The question here concerns WMo (Cmmm): what biaxial strain in the (100) plane brings its volume per atom to 15.684 Å³, give or take 0.020 Å³? Calculations with PBEsol, carried out in VASP 6.6.1, provide the answer. For this question we are restricted to runs at 0, +0.8, +1.6 and +2.4 %.

At 0 %, the initial run gives a value of 15.539 Å³.

The result up to this point is too low. It is known that stretching a crystal usually gives it more volume, so the setting has to be shifted accordingly, and with +1.6 % the calculation gives 15.851 Å³.

Drawing a straight line through the two latest results, we expect the target near +0.74 %. We therefore run at +0.8 %, the closest setting available, and obtain 15.694 Å³.

That is within the tolerance around the target of 15.684 Å³, which brings the search to an end.